Finding the biaxial strain in its plane at which Sb2Te2S (single layer) reaches a set film height

At which biaxial strain in its plane does the film height of Sb2Te2S (single layer) come to 7.051 Å? The tolerance is 0.008 Å. Runs are done with PBE+D3 in CP2K. The choice is limited to 0, +0.75, +1.5 and +2.25 %. Runs at other settings are not possible.

At 0 %, the first calculation gives 7.151 Å. Run one was at an extreme setting. The value was above the target. Only one direction is left to search. +0.75 % was tried next. Result: 7.099 Å. The last two points on a straight line give about +1.44 % for the target. The run goes to +1.5 %, the nearest option, and gives 7.048 Å. This is within the tolerance. The search ends here.